For NbVO4 (Cmmm), the goal is a mean nearest-neighbour distance of 1.965 Å, with a tolerance of 0.003 Å. The setting to vary is the biaxial strain in the (010) plane, and each run is a PBEsol calculation in VASP. The available runs cover -1, 0, +1 and +2 % and nothing in between.

Starting from +2 %, the calculation gives 1.991 Å. So far the result is too high, and stretching a crystal usually moves its atoms apart. That points the search toward 0 %, where the value becomes 1.972 Å. A linear estimate from the last two results points to about -0.7 %. We run the nearest available setting, -1 %, and get 1.957 Å. The search ends without a match. The target, 1.965 Å, falls between the results for -1 % and 0 %, two adjacent settings, yet both miss it by more than the tolerance. The nearest result is 1.972 Å, from 0 %. Drawing a straight line between the two results puts the target at roughly -0.5 %.

Here are all the runs from this search, in the order they were carried out.

| strain (%) | mean nearest-neighbour distance (Å) |
|---|---|
| 2 | 1.991 |
| 0 | 1.972 |
| -1 | 1.957 |